## Finding the share of Si replaced by Sn that gives SiGe (zinc blende) a set band gap

The task: find the share of Si replaced by Sn that gives SiGe (zinc blende) a band gap of 0.166 eV, within 0.060 eV. We calculate with r2SCAN in the unnamed plane-wave code. The runs exist for 0, 25, 50 and 100 %, and for no other settings.

We start at 0 %. The result is 0.774 eV. The first run used a setting at one end of the range and gave a value that is too high. Only settings on one side remain. The next run therefore uses 50 %, which gives 0.287 eV. The direction is right, the step too short. At 100 % the result is 0.000 eV. No setting meets the target of 0.166 eV. The settings 50 % and 100 % are neighbours, and the target lies between their results. Neither result falls within the tolerance. The closest is 50 %, with 0.287 eV. A straight line between the two results reaches 0.166 eV at about 71 %.

Read the table from top to bottom to follow the runs as they happened.

| share replaced (%) | band gap (eV) |
|---|---|
| 0 | 0.774 |
| 50 | 0.287 |
| 100 | 0.000 |